**Finding the pressure at which Rb2Sn2I3Cl3 (Pmmm) reaches a given lattice parameter c**

The task is to determine at which pressure the lattice parameter c of Rb2Sn2I3Cl3 (Pmmm) comes to 12.525 Å within 0.020 Å. Each run is a PBE calculation in GPAW 26.7.0. Runs are available only at 0, 0.5, 1 and 2 GPa, and no intermediate settings may be used.

At 2 GPa, the starting point, the result is 12.248 Å. So far the value is too low. Since pressure usually shortens the lattice parameters, the next setting should lie on the side that corrects this, and we therefore try 0.5 GPa, which gives 12.535 Å. That is close enough to 12.525 Å to meet the tolerance, and the search is therefore finished.